### Locating the biaxial strain in the (001) plane at which MgGa2O4 (spinel) reached the desired strain normal to the plane

The question was at which biaxial strain in the (001) plane the strain normal to the plane of MgGa2O4 (spinel) would reach 1.30 %, within 0.20 %. Calculations with PET-OMAD-S in UPET were used to answer it. No settings other than -2, -1, +1 and +2 % could be used for the runs.

At +1 %, the first calculation yielded -1.22 %.

Because a crystal that is stretched in a plane usually gets thinner across it, and the value up to this point was too low, -1 % was taken as the next setting. It yielded 1.21 %.

This result met the target of 1.30 % within the tolerance, which ended the search after two runs.